The search covers 9 crystals that contain zirconium and looks for an effective hole mass of 1.50 mₑ within 0.05 mₑ. Each candidate is calculated in turn with PBEsol in the unnamed plane-wave code. Earlier calculations give the band gap of each candidate:

\begin{tabular}{lr}
\hline
candidate & band gap (eV) \\
\hline
ScZrTaO6 (P4\_2nm) & 3.3 \\
ZrMnIrGe (F-43m) & 0.3 \\
CaZrAl2O6 (P4/mmm) & 1.8 \\
Ca3ZrHf2O9 (P4/mmm) & 3.5 \\
ZrO2 (fluorite) & 3.3 \\
Zr2HfSi3N8 (P1) & 2.5 \\
ZrTiGe2O6 (I4mm) & 1.5 \\
ZrPtGe (half-Heusler) & 1.2 \\
Ca4ZrHf3S12 (Pm) & 0.4 \\
\hline
\end{tabular}

The choice is guided by earlier results for crystals that contain zirconium: a larger band gap there mostly comes with a larger effective hole mass. The search starts with ScZrTaO6, whose effective hole mass comes out as 2.05 mₑ. Since the value is too high, the next candidate is CaZrAl2O6, whose band gap is smaller (1.8 eV). Result: 0.76 mₑ. A straight line through the last two results puts the target at a band gap of about 2.7 eV. Of the remaining candidates, Zr2HfSi3N8 comes nearest (2.5 eV) and gives 1.52 mₑ. With this crystal the target 1.50 mₑ is met, and the search ends after three runs.